The biaxial strain in the (100) plane at which the density of Hf2SiSnO8 (I-4m2) reaches 6.94 g/cm³, within 0.02 g/cm³, is sought here by calculations with r2SCAN in the unnamed code. The settings considered here are restricted to 0, +1.5, +3 and +4.5 %.

The search is begun at 0 %, where 7.32 g/cm³ is found. It is known that stretching a crystal usually lowers its density. With the current value too high, the calculation was therefore repeated at +1.5 %, which yielded 7.20 g/cm³. A linear estimate from the last two runs places the target near +4.7 %. The closest setting available is +4.5 %, and it yields 6.93 g/cm³. The target is thus reached within the tolerance, and the search was completed after three runs.